The question was which biaxial strain in the (001) plane gave Ta2NbSi6 (C222) a volume per atom of 14.64 Å³, within 0.04 Å³. It was answered with calculations using PBEsol in GPAW 26.7.0. The set of settings at which runs could be made was restricted to -1, 0, +1 and +2 %.

The first run, at 0 %, gave 14.37 Å³. Because stretching a crystal usually gives it more volume, a result that was too low indicated which side to search next. The workflow ran +2 % and obtained 14.86 Å³. From the last two runs, a linear estimate placed the target near +1.1 %. The nearest available setting, +1 %, gave 14.61 Å³. This met the tolerance, and no further runs were needed. In total, three runs were made.